The pressure at which Ni4Si3Ge (Pm) reaches a target lattice parameter c

The aim of this experiment is to find the pressure at which Ni4Si3Ge (Pm) has a lattice parameter c of 5.58 Å, with a tolerance of 0.01 Å. The runs use PBE in VASP. The possible settings for a run are limited to 0, 4, 8 and 16 GPa, so the answer has to be found among these values.

We begin at 4 GPa, which yields 5.64 Å. Because pressure usually shortens the lattice parameters, a result that is too high tells us which side to search next. The protocol takes 16 GPa and obtains 5.49 Å. A straight line through the last two runs reaches the target at about 8.8 GPa. The nearest available setting is 8 GPa, which gives 5.58 Å. That is within the tolerance, and no further run is needed.